# Screening crystals that contain indium for a target effective electron mass

Which of 12 crystals that contain indium reaches an effective electron mass of 0.18 mₑ, within 0.02 mₑ? Candidates are calculated one after another with PBEsol in the unnamed code.

The candidates and their band gaps, from earlier calculations:

\begin{tabular}{lr}
\hline
candidate & band gap (eV) \\
\hline
Al2GaIn3N6 (Cm) & 0.64 \\
In2SiF6 (Fm-3m) & 3.68 \\
AlInO3 (P6\_3/mmc) & 2.29 \\
Al3InAs2N2 (C2) & 0.87 \\
Y2InCu3O6 (C2/m) & 1.90 \\
Al2In3As2P3 (R3m) & 0.66 \\
Al2GaIn3As3P3 (Cm) & 0.49 \\
Y2GaInO6 (P-6m2) & 2.30 \\
AlGa4InN6 (R3) & 1.69 \\
Al2InSbP2 (P3m1) & 0.51 \\
CaIn2O4 (spinel) & 2.08 \\
Ba3In2Se3O3 (Imm2) & 0.48 \\
\hline
\end{tabular}

For crystals that contain indium, earlier results link a larger band gap to a larger effective electron mass in most cases. This trend guides which candidate comes next.

First run: Y2GaInO6, giving 0.37 mₑ. AlGa4InN6 follows, chosen for its smaller band gap of 1.69 eV. Result: 0.17 mₑ. The result lies within the tolerance, so the search stops at this crystal.